Take 11 bismuth-doped crystals. We look for a substitution energy of 0.93 eV, with a tolerance of 0.20 eV. We calculate one crystal after another with MACE-MPA-0 in MACE.

Here is the distance to the site's neighbours of each candidate. We know these from earlier calculations.

```
candidate   crystal structure                                                              defect  mean distance to neighbours (Å)
SrSnO3                   Imma                                          Bi-doped, cell of 30 atoms                             2.20
Si2Ge2SnC                P3m1  Bi-doped, −2% biaxial strain in the (0001) plane, cell of 24 atoms                             2.61
Si3GeSn2N8                 Pm                                          Bi-doped, cell of 28 atoms                             2.14
ZrHf2CN2                 P3m1                                          Bi-doped, cell of 24 atoms                             2.48
Cd4Se3S                  P3m1                                          Bi-doped, cell of 32 atoms                             2.82
Mg2Zn3Te5                 R3m                                          Bi-doped, cell of 30 atoms                             3.12
ZnSnO3                    R-3                                          Bi-doped, cell of 40 atoms                             2.29
GeSn2Te4                  P-1                                          Bi-doped, cell of 35 atoms                             3.16
SiSeS                       –                                   Bi-doped, sheet, cell of 36 atoms                             2.86
Ti2NbN3                I4/mmm                                          Bi-doped, cell of 30 atoms                             2.32
Cd4TeSe3               P4/mmm                                          Bi-doped, cell of 32 atoms                             3.00
```

We can lean on earlier results for bismuth-doped crystals. In those, the substitution energy is mostly lower where the distance to the site's neighbours is larger. So we pick candidates with that in mind. The first candidate is Bi-doped Si3GeSn2N8. Its substitution energy comes out at 5.30 eV. The value is above the target. Next comes a crystal with a larger distance to the site's neighbours: Bi-doped Cd4Se3S, at 2.82 Å. Its result is 2.02 eV. Fit a line through the two latest results. It suggests a distance to the site's neighbours of roughly 3.05 Å. Among the rest, Bi-doped Cd4TeSe3 is closest with 3.00 Å. That gives 0.91 eV. That result falls inside the tolerance. The search ends here with this crystal, after three runs.